Which of these 12 crystals that contain cadmium has an effective electron mass of 0.10 mₑ, give or take 0.01 mₑ? We work through them one by one with PBEsol runs in Quantum ESPRESSO 7.5. Below is the band gap per candidate, as found in earlier calculations.

```
candidate           band gap (eV)
Zn3CdTe2S2 (Cmm2)            0.65
Sc4ZnCdO8 (F-43m)            3.03
Mg2CdHgTe4 (Cm)              0.93
BaSrCdO3 (Imm2)              0.70
Mg2Zn3CdO6 (R3)              1.21
Mg6Cd2Se3S5 (P3m1)           1.32
Be2Cd3Se4S (I-4m2)           0.93
Zn4CdSe5 (R3m)               0.78
Zn4CdS5 (I-4m2)              1.71
Cs2CdPbF6 (Fm-3m)            3.55
Cd5Te4Se (R3m)               0.33
Be5CdSe6 (P3m1)              1.42
```

In earlier results for crystals that contain cadmium, those with a larger band gap mostly showed a larger effective electron mass. So we lean on the band gap when choosing.

Cs2CdPbF6 goes first and gives 0.66 mₑ. The last result is above the target, so the search moves to a smaller band gap. Cd5Te4Se, with 0.33 eV, gives 0.05 mₑ. Linear estimate: a band gap of about 0.59 eV. The nearest remaining candidate is Zn3CdTe2S2 at 0.65 eV, which gives 0.10 mₑ. This one fits 0.10 mₑ within the tolerance, so the search ends here after three runs.